### Finding the biaxial strain in the (0001) plane that gives Al2SbP (R3m) a desired mean nearest-neighbour distance

The question here is at which biaxial strain in the (0001) plane the mean nearest-neighbour distance of Al2SbP (R3m) reaches 2.4492 Å, within 0.0008 Å. Calculations with MACE-MPA-0 in MACE are used to answer it. Calculations are available only at the following settings: -1, -0.5, 0, +0.5 and +1 %.

We begin at 0 % and obtain 2.4516 Å. With the result too high, we can rely on a simple physical fact: stretching a crystal usually moves its atoms apart. The setting that this suggests next is -0.5 %, and it gives 2.4476 Å. The two neighbouring settings -0.5 % and 0 % bracket the target of 2.4492 Å, and neither comes within the tolerance. The nearer result belongs to -0.5 % and equals 2.4476 Å. Drawing a straight line between the two results suggests that the target would be reached at about -0.30 %.